**Finding the thickness of a film with (100) faces that gives SrSnP (P4/nmm) a chosen mean nearest-neighbour distance**

The aim here is to find the thickness of a film with (100) faces that gives SrSnP (P4/nmm) a mean nearest-neighbour distance of 2.590 Å, within 0.002 Å. All runs use PBEsol, in GPAW. Runs are available only at 4.3, 6.5, 8.6 and 10.8 Å.

Starting at 10.8 Å, the value is 2.632 Å.

Too high a result at the end of the range leaves only one direction open. The first run gave such a result. The next run therefore uses 8.6 Å. It yields 2.623 Å.

The direction was right, but the step was too small. A run further on, at 6.5 Å, gives 2.621 Å.

The value moved toward the target but did not reach it. So the next run is at 4.3 Å, further along. It gives 2.589 Å.

With this, the target is reached. Four runs were needed in total.